Finding the pressure that gives CsLiZnF4 (P4/mmm) a chosen lattice parameter a

This section describes a search: at which pressure does the lattice parameter a of CsLiZnF4 (P4/mmm) come to 4.02 Å, within 0.01 Å? The calculations were done with PBE+D3, using SIESTA. Keep in mind that calculations can be run only at 0, 2, 4, 6 and 8 GPa, so the answer has to be one of these settings.

The search begins at 8 GPa, with a result of 3.96 Å. The result so far is too low, and pressure usually shortens the lattice parameters. On that basis the search continues with 6 GPa, which returns 3.98 Å. From the last two runs, a linear estimate gives about 2.0 GPa. At 2 GPa, the nearest available setting, the result is 4.06 Å. Drawing a straight line through the last two results, we expect the target at about 4.0 GPa. The nearest setting we can use is 4 GPa, and it gives 4.02 Å. This meets the target of 4.02 Å within the tolerance, so no further runs are needed.